Selecting from sheets that contain iodine a crystal with a wanted band gap

Task: search 13 sheets that contain iodine for a band gap of 1.78 eV within 0.10 eV, running PBE+D3(BJ) in GPAW 26.7.0 for one candidate at a time.

Below, mean nearest-neighbour distance for each candidate, taken from earlier calculations.

| candidate | form | mean nearest-neighbour distance (Å) |
|---|---|---|
| Hg2PI | 3 layers | 2.62 |
| MgIBr | 3 layers | 2.77 |
| AsI3 | 2 layers | 2.87 |
| Zn2PI | 2 layers | 2.41 |
| AuI | single layer | 2.67 |
| Fe2AsI | 4 layers | 2.49 |
| BiI3 | 3 layers | 3.09 |
| Bi2I5Br | single layer | 3.02 |
| GaCuI4 | single layer | 2.81 |
| Al2GePbI2 | 2 layers | 2.83 |
| InTeI | 2 layers | 2.77 |
| RhAsI | 3 layers | 2.56 |
| IrAsI | single layer | 2.57 |

Guide: in earlier results for sheets that contain iodine, the band gap is mostly larger where the mean nearest-neighbour distance is larger.

Candidate 1 is Fe2AsI, which gives 0.00 eV.

This is too low, so a crystal with a larger mean nearest-neighbour distance comes next: MgIBr, with a mean nearest-neighbour distance of 2.77 Å. It gives 3.32 eV.

Linear estimate from the last two results: a mean nearest-neighbour distance of about 2.64 Å. The closest remaining candidate is Hg2PI, at 2.62 Å. It gives 0.00 eV.

By a straight line through the last two points, the target needs a mean nearest-neighbour distance near 2.70 Å. AuI, with 2.67 Å, is closest among the rest and yields 1.74 eV.

This crystal meets the tolerance and ends the search.